To find the pressure at which HfTi6C7 (R-3m) has a lattice parameter c of 52.560 Å (within 0.040 Å), I ran PBE calculations in SIESTA 5.4.2. We can run the calculations at 0, 4, 8 and 12 GPa and at no other setting.

Starting at 4 GPa, the result is 52.829 Å.
So far the value is too high. The next setting follows from the fact that pressure usually shortens the lattice parameters, which points to 8 GPa. Its result is 52.560 Å.
This is close enough to 52.560 Å, and the search ends after two runs.